The question here is which share of Al replaced by Zn brings the lattice parameter c of Al4CuRu (P4/mmm) to 5.4041 Å, within 0.0006 Å. We answer it with r2SCAN calculations in VASP. Runs are possible at 0, 3.12, 6.25 and 12.5 %, and at no other settings.

At 12.5 %, the first calculation comes out at 5.3890 Å. The opening run sat at one end of the range of settings, and its value was too low. With only one direction left to explore, we move to 6.25 %, which produces 5.3951 Å.

The step was in the right direction but too short, so we go on to 0 % and get 5.4040 Å. That is close enough, and the search ends.